The biaxial strain in the (0001) plane is sought at which SiC (wurtzite) has a band gap of 2.0 eV, to within 0.1 eV. The band gap is calculated with PBE using Quantum ESPRESSO 7.5. Calculations are available only at the following settings: -2, -1, 0, +1 and +2 %.

The search starts at 0 %, with a result of 2.3 eV. Being too high, and with the direction not yet known from one run, the result calls for a second run at -2 %. This gives 2.0 eV. The result agrees with the target of 2.0 eV within the tolerance, so no further runs were made.